# Selecting a crystal by shear modulus among crystals that contain titanium

We seek, among 8 crystals that contain titanium, one whose shear modulus is 111 GPa within 6 GPa, calculating the shear modulus of one candidate at a time with PET-OMat-S in UPET 0.3.1. Values of formation energy from earlier calculations are as follows.

| candidate | formation energy (eV/atom) |
|---|---|
| TiPtSi4 (R-3m) | -0.3633 |
| Ti2Pt2SeS7 (Cm) | -0.7764 |
| TiNiBi2S6 (R3) | -0.5167 |
| TiTa2Nb2N5 (P-6m2) | -1.2586 |
| Ti2CoNiSi2 (Pmn2_1) | -0.8153 |
| Ti2Al5Ag (P2) | -0.1560 |
| HfTi2W3N6 (P3m1) | -0.8708 |
| TiAl6Ni (C2/m) | -0.2829 |

Among crystals that contain titanium, a higher formation energy has mostly gone with a lower shear modulus in earlier results. The choice of candidate follows this trend.

First candidate: TiTa2Nb2N5, with a shear modulus of 206 GPa. The result exceeds the target. Next: Ti2Pt2SeS7, whose formation energy is higher (-0.7764 eV/atom). Result: 26 GPa. Estimate (straight line, last two results): formation energy of -1.0041 eV/atom. Remaining candidate closest to it: HfTi2W3N6, -0.8708 eV/atom. Result: 186 GPa. A straight line through the last two results puts the target at a formation energy of about -0.8266 eV/atom. Nearest among those left: Ti2CoNiSi2 (-0.8153 eV/atom), which gives 92 GPa. After four runs, the search ends without a match. The results and the search rule place the required formation energy between -0.8708 eV/atom and -0.8153 eV/atom, and none of the untried candidates falls in that range. The nearest value obtained is Ti2CoNiSi2's, 92 GPa.